Here the question is which of 10 crystals that contain germanium has a minimum direct gap of 1.81 eV, within 0.20 eV. To answer it, I calculate the minimum direct gap with r2SCAN in VASP 6.6.1, one crystal at a time.

The table shows the mean nearest-neighbour distance of the candidates, taken from earlier calculations.

```
candidate,structure,mean nearest-neighbour distance (Å)
Si5Ge7,Cm,2.3882
HfPdGe,half-Heusler,2.6374
Si5Ge3,Pm,2.3687
Ga8GeSnO16,P-1,1.8720
ZnGe2O3,C2/m,1.9934
Y4HfGe3O14,R-3m,1.9878
Sc2Ge2O7,C2/m,1.8086
CaGeH2O4,I-42d,1.4300
Mg4SiGe,P4/mmm,2.7438
Si2GeSnSe8,P3,2.3004
```

Among crystals that contain germanium, a larger mean nearest-neighbour distance mostly goes with a smaller minimum direct gap, as earlier results show. This tells me which candidate to try.

For Sc2Ge2O7, the first crystal I calculate, the result is 5.10 eV. That is too high, so I turn to a crystal with a larger mean nearest-neighbour distance: HfPdGe, whose mean nearest-neighbour distance is 2.6374 Å. It gives 1.80 eV. This crystal meets the requirement, so no further candidates need to be checked.